We determine the pressure at which the density of ZrN (rock salt) reaches 7.9 g/cm³, within 0.1 g/cm³, using PBEsol calculations in the unnamed plane-wave code. Calculations are available only at 0, 4, 8 and 16 GPa.

We begin at 0 GPa, which gives 7.4 g/cm³. The value so far is too low. Since pressure raises the density, the next run used 4 GPa, which gave 7.5 g/cm³. Drawing a straight line through the last two results gives about 20.0 GPa for the target. At 16 GPa, the nearest setting available, the result is 7.8 g/cm³. With this, the search for 7.9 g/cm³ is complete after three runs.